The strain along [010] under uniaxial stress at which the volume per atom of TiSi2O6 (C2) reaches 14.988 Å³, within 0.020 Å³, was determined by calculations with PBEsol in VASP 6.6.1. Calculations are restricted to the settings -0.8, 0, +0.8 and +1.6 %, and no others can be run.

The search was started at -0.8 %, where 14.621 Å³ was obtained. Because the result so far was too low and stretching a crystal usually gives it more volume, +0.8 % was chosen next. It gave 14.876 Å³. By a linear estimate through the last two runs, about +1.50 % would be needed. At +1.6 %, the nearest setting available, 14.996 Å³ was obtained. The tolerance is met by this value, so the search was concluded.